# Target density of AlGa3P4 (Amm2): search over the share of Ga replaced by In

The density of AlGa3P4 (Amm2) is to be brought to 3.826 g/cm³, within 0.040 g/cm³, by choosing the share of Ga replaced by In. Calculations use PET-OMAD-S in UPET. Only the settings 0, 33.3, 66.7 and 100 % are available for calculation.

At 33.3 %, the first run yields 3.915 g/cm³.

This is above the target. Since one run gives no direction, a second is made at 0 %. The result is 3.700 g/cm³.

Between 0 % and 33.3 % there is no further setting to try. The results for these two settings enclose the target of 3.826 g/cm³. Neither is close enough to it. The best available choice is 33.3 %, which gives 3.915 g/cm³. A linear estimate puts the target at about 20 %.